This section traces a search for the strain along [1-100] under uniaxial stress at which the minimum direct gap of Al3Ga2As3P2 (R3m) equals 1.014 eV, within 0.010 eV, based on LDA calculations performed in CP2K. All calculations start from crystal structures that were first relaxed with PBEsol. It should be kept in mind that the calculations were restricted to 0, +1, +2 and +3 %.

The first run, at 0 %, gives 1.090 eV. A value that is too high at the very end of the range leaves only one direction open. The search accordingly moves to +1 %, where the result is 1.009 eV.

That result is close enough to the target, so no further runs are needed. In total the search took two runs. To reach exactly 1.014 eV, an interpolation between the runs suggests a setting of about +0.94 %.